Which pressure gives AuPdSn8 (C222) a lattice parameter b of 11.3403 Å? A result within 0.0300 Å counts as a hit. Runs are made with PBEsol in SIESTA 5.4.2. The calculations can be done only at 0, 2, 4 and 8 GPa.

The first run is at 2 GPa. It gives 11.5006 Å.

The result so far is too high. We know that pressure usually shortens the lattice parameters. So the next run uses 4 GPa. It gives 11.4126 Å.

The last step went the right way but not far enough. So we go further, to 8 GPa. It gives 11.2710 Å.

The search ends without a match. The results for 4 GPa and 8 GPa lie on either side of 11.3403 Å. Both miss the tolerance. We report 8 GPa, with 11.2710 Å, as the closest. Between the two results, a straight line reaches 11.3403 Å at about 6.0 GPa.